We want a crystal among 12 crystals that contain tin whose Debye temperature is 447 K to within 10 K. Each candidate is calculated separately with PBEsol in the unnamed plane-wave code. Earlier calculations give the volume per atom of each candidate:

```
candidate	structure	volume per atom (Å³)
Mg3ZnSn2O8	R-3m	11.4
SiGe6Sn5	P31m	27.1
Sr4TiSnO8	C2/m	14.0
Si2GeSn3N8	Pm	13.7
SiGeSn2O8	Cmmm	10.3
SiGe2Sn	P-4m2	24.6
Sn5PbTe6	C2/m	31.4
In2Au2Sn	P-3m1	23.2
BeAg2SnSe4	I-4	23.8
Si5GeSn2	Cmm2	23.6
MgSn2Br6	P-31m	30.7
SiSnN2O	Cc	14.9
```

The choice follows a trend from earlier results for crystals that contain tin: where the volume per atom is larger, the Debye temperature is mostly lower.

We begin with SiGe2Sn. Its Debye temperature comes out as 327 K.

The value is too low. Moving to a smaller volume per atom, we take SiSnN2O, whose volume per atom is 14.9 Å³, and obtain 452 K.

With this result, the crystal fits the target of 447 K, and no further candidates are needed. The search took two runs.